**Selection by band gap among crystals that contain bromine**

Which of 9 crystals that contain bromine has a band gap of 0.587 eV, within 0.040 eV? The band gap is calculated with PBE+SOC in SIESTA, one candidate at a time. The crystal structures were relaxed beforehand with PBEsol.

The mean atomic mass of each candidate is already known:

\begin{tabular}{lrr}
\hline
candidate & structure & mean atomic mass (u) \\
\hline
Cu4BrCl3 & P-43m & 55 \\
Cs2Pb2Br3Cl3 & P-4m2 & 103 \\
CsRbGeI5Br & Imm2 & 112 \\
Cu4Br3Cl & P-43m & 66 \\
Cs2Pb2Br3Cl3 & P4mm & 103 \\
CsRbPbI5Br & Imm2 & 127 \\
Cs2Pb2Br3Cl3 & Pmmm & 103 \\
Cu2BrCl & P-4m2 & 61 \\
CuBr & zinc blende & 72 \\
\hline
\end{tabular}

In earlier results for crystals that contain bromine, the band gap is mostly smaller where the mean atomic mass is higher. Candidates are chosen accordingly.

The search starts with CsRbPbI5Br, whose band gap comes out as 0.000 eV. To bring the value up, Cs2Pb2Br3Cl3 (P-4m2) with a lower mean atomic mass (103 u) is calculated next: 0.582 eV. With the result inside the tolerance of the target, this crystal is the one sought. The search took two runs.